Task: among 11 crystals of space group R32, find one with a density of 7.28 g/cm³, within 0.10 g/cm³. Each candidate is calculated in turn with SevenNet-0+D3(BJ) in SevenNet 0.13.0. For every candidate, the mean atomic mass is already available:

\begin{tabular}{lr}
\hline
candidate & mean atomic mass (u) \\
\hline
CsLiBi2O6 & 65.4 \\
ZrAl2PbO6 & 44.8 \\
BaZrAl2O6 & 37.9 \\
SrTiAl2O6 & 28.5 \\
LaAl2SbO6 & 41.1 \\
Sc2H3Br3 & 41.6 \\
KLiBi2O6 & 56.0 \\
MgZrAl2O6 & 26.5 \\
RbLiBi2O6 & 60.6 \\
LaAl2BiO6 & 49.8 \\
NaLiBi2O6 & 54.4 \\
\hline
\end{tabular}

Earlier results for crystals of space group R32 show that a higher mean atomic mass mostly goes with a higher density. We use this to choose.

Start with RbLiBi2O6. The result is 7.02 g/cm³. Too low. Next is CsLiBi2O6, whose mean atomic mass is higher (65.4 u). The result is 7.29 g/cm³. So this is the crystal we wanted. It meets 7.28 g/cm³.